## NbVO5 (Pnma): biaxial strain in the (001) plane required for a given band gap

For NbVO5 (Pnma), the band gap is to be brought to 1.883 eV, within 0.007 eV, by choice of biaxial strain in the (001) plane. Each run is a calculation with PBEsol in VASP 6.6.1. The calculations are restricted to the settings 0, +1.2, +2.4 and +3.6 %.

The first run, at 0 %, gives 1.918 eV. The first run used a setting at one end of the range, and its value was too high. Only settings on one side remain, so the next run uses +2.4 %. It gives 1.838 eV.

Fitting a straight line to the last two runs gives roughly +1.0 %. The closest setting is +1.2 %, where the value is 1.887 eV. The result lies within the tolerance, and the search stops here, after three runs.